Goal: find the biaxial strain in the (001) plane at which the band gap of SiO2 (C2) equals 5.60 eV to within 0.01 eV. Method: PBE calculations in VASP. The available settings are 0, +1, +2 and +3 %. Values between them cannot be run.

At +3 %, the first run gives 5.48 eV.
The result of the first run, made at the edge of the range of settings, was below the target. This leaves settings on one side only. Of these, +1 % is run next, with the result 5.60 eV.
The value is close enough to the target of 5.60 eV, so no further run is needed.